## Selecting among point defects in crystals that contain copper by change in volume per atom

The question to be answered is which of 13 point defects in crystals that contain copper has a change in volume per atom of 2.077 %, within 0.080 %. The change in volume per atom is calculated for one candidate at a time with SevenNet-l3i5 in SevenNet.

The table below lists the distance to the site's neighbours of the candidates, taken from earlier calculations.

\begin{tabular}{lrrr}
\hline
candidate & crystal structure & defect & mean distance to neighbours (Å) \\
\hline
In3CuAs2Te2 & P-4m2 & Mn-doped, cell of 32 atoms & 2.7154 \\
Ti2CuS4 & spinel & 6.25\% As & 2.4508 \\
LaCuSO & P4/nmm & Cl-doped, cell of 32 atoms & 3.0911 \\
Hf2Al3Cu & R-3m & Cd-doped, cell of 24 atoms & 2.6595 \\
CuBSe2 & I-42d & Cd-doped, cell of 40 atoms & 2.6234 \\
CuAsS & Pnma & P-doped, cell of 24 atoms & 2.2792 \\
CrCuS2 & R3m & Pd-doped, cell of 28 atoms & 2.4262 \\
CoCu2 & I4/mmm & 5.56\% Fe & 2.5483 \\
Cr4InCuSe8 & F-43m & As-doped, cell of 28 atoms & 2.4907 \\
Cu2HgSiSe4 & I-4 & Ga-doped, cell of 32 atoms & 2.4554 \\
CuO & P4\_2/mmc & 12.5\% N & 1.9188 \\
AlInCu2S4 & I-4 & Zn-doped, cell of 32 atoms & 2.3634 \\
CuAg & P4/nmm & 6.25\% Cd & 2.7971 \\
\hline
\end{tabular}

Earlier results for point defects in crystals that contain copper show a tendency for a larger distance to the site's neighbours to go with a larger change in volume per atom, and this tendency guides the search.

The first candidate is CuO with 12.5% N, and its change in volume per atom is found to be -0.581 %.

A value below the target calls for a crystal with a larger distance to the site's neighbours. The choice falls on CuAg with 6.25% Cd (2.7971 Å), which yields 2.075 %.

This crystal is therefore the one sought, and the search is ended.